The question was which of 10 crystals of space group Fm-3m had an elastic constant C44 of 47.07 GPa, within 2.00 GPa. We calculated the elastic constant C44 one candidate at a time, with MACE-MPA-0 in MACE.

Earlier work had computed the volume per atom for all candidates. The values follow.

```
candidate  volume per atom (Å³)
Cs2PtH6                    20.1
Sr2TiNbO6                  13.0
ZrTaPb2O6                  14.3
Mg7Zr                      22.8
Sr2RuSnO6                  13.3
BaSrPb2O6                  16.1
Sr2FeBiO6                  13.9
Ba2LaNbO6                  16.9
HfTaPb2O6                  14.0
Mg7Hf                      22.7
```

Among crystals of space group Fm-3m, a larger volume per atom had mostly gone with a lower elastic constant C44 in earlier results. We used this to choose. The search began with Sr2FeBiO6, which gave 67.03 GPa. Above the target. A crystal with a larger volume per atom was needed. We took Ba2LaNbO6 (16.9 Å³), which gave 19.81 GPa. From the last two results, a straight line pointed to a volume per atom near 15.2 Å³. We took ZrTaPb2O6, whose volume per atom was 14.3 Å³. It gave 43.83 GPa. A straight line through the last two results put the target at a volume per atom of about 13.9 Å³. Of the crystals left, HfTaPb2O6 came nearest, with 14.0 Å³. It gave 46.89 GPa. That result lay within the tolerance. This was the crystal looked for, found after four runs.